In this part we want to find the biaxial strain in the (110) plane at which the strain normal to the plane of CeGa2Pd2 (P4/nmm) reaches -1.7 %, within 0.3 %. To answer this we ran calculations with PET-OMat-S in UPET. The runs were limited to -1.5, -0.75, +0.75 and +1.5 %, so no other settings were available to us.

We started at +1.5 % and got -2.8 %. Our current value is too low. From physics we expect that a crystal that is stretched in a plane usually gets thinner across it. Following that, we chose -0.75 %, and it gave 1.4 %. The linear estimate from the last two runs is about +0.91 %. We used +0.75 %, the nearest available setting, which gives -1.5 %. This meets the target of -1.7 % within the tolerance, which ends the search.